Calculations with PBEsol in VASP determine the biaxial strain in the (001) plane at which the density of Rb2Pt3S4 (Fmmm) comes to 6.74 g/cm³, within 0.01 g/cm³. Calculations are available only at -3, -2, -1 and 0 %.

First run: 0 %, with 6.61 g/cm³. The value so far is too low. Since stretching a crystal usually lowers its density, the next setting is -1 %, which gives 6.67 g/cm³. A linear estimate from the last two runs puts the target near -2.2 %. The closest setting available is -2 %, which gives 6.74 g/cm³. The result is within the tolerance, so the search stops here, after three runs.